Maximum zone-centre phonon frequency without LO shift across crystals of three elements

Among 9 crystals of three elements, I searched for one with a maximum zone-centre phonon frequency without LO shift of 960 cm⁻¹, within 30 cm⁻¹. The calculations used MACE-MPA-0 in MACE, one candidate per run. Each candidate's volume per atom is known from earlier calculations, as follows:

| candidate | volume per atom (Å³) |
|---|---|
| Nb6CN2 (P-3m1) | 13.8 |
| MnCd2Cu (P4/mmm) | 17.2 |
| CoNi4Si10 (C2/m) | 13.3 |
| RbKTe3 (Cmc2_1) | 42.7 |
| Si2CN4 (P2_1/m) | 9.2 |
| Lu3NbO7 (Cmcm) | 12.7 |
| CaNiO2 (Cmcm) | 13.1 |
| Hf3TiSi4 (Cmmm) | 18.3 |
| CeSeO (half-Heusler) | 21.5 |

The choice was guided by earlier results for crystals of three elements. In those, a larger volume per atom mostly came with a lower maximum zone-centre phonon frequency without LO shift.

The first candidate is CeSeO. Its maximum zone-centre phonon frequency without LO shift comes out as 210 cm⁻¹. The value is too low. Next came Si2CN4, with a smaller volume per atom of 9.2 Å³. That gives 946 cm⁻¹. That settles it, after two runs in total.